### A crystal with a set volume per atom, sought among crystals that contain indium

Which of 15 crystals that contain indium has a volume per atom of 14.1 Å³, to within 0.8 Å³? To answer this, the volume per atom is calculated for one candidate at a time, with PET-OMat-S in UPET.

For each candidate we already know the mean atomic mass, as listed below.

```
candidate      structure  mean atomic mass (u)
ZnIn2SeS3             Cm                    67
Al4In4Bi4As3P       Imm2                   104
InCuAg             P-6m2                    95
Y3InN4            I4/mmm                    55
MnInCu2          Heusler                    74
LiIn3Pt2             R3m                   124
Ga5InAs3P3          P31m                    65
In2AuSb3              Cc                   132
Mg3InC             Pm-3m                    40
AlIn2P3             P3m1                    58
GaInAsN             Pmm2                    68
ScAlGa3InN6           R3                    40
Sc2AlInN4             Cm                    36
ScAlIn2N4           Pmm2                    45
Al2GaInSbAs3          Pm                    73
```

For crystals that contain indium, previous results indicate that the volume per atom is mostly larger where the mean atomic mass is higher. The search makes use of this when choosing the next crystal.

Starting with In2AuSb3, we obtain a volume per atom of 34.3 Å³.

Since the value exceeds the target, the next candidate should have a lower mean atomic mass. This is ScAlIn2N4, at 45 u, which yields 11.6 Å³.

From the last two results, a straight line suggests a mean atomic mass of about 55 u. The remaining candidate closest to this is Y3InN4 (55 u), giving 14.4 Å³.

That matches the target, 14.1 Å³, and the search ends here.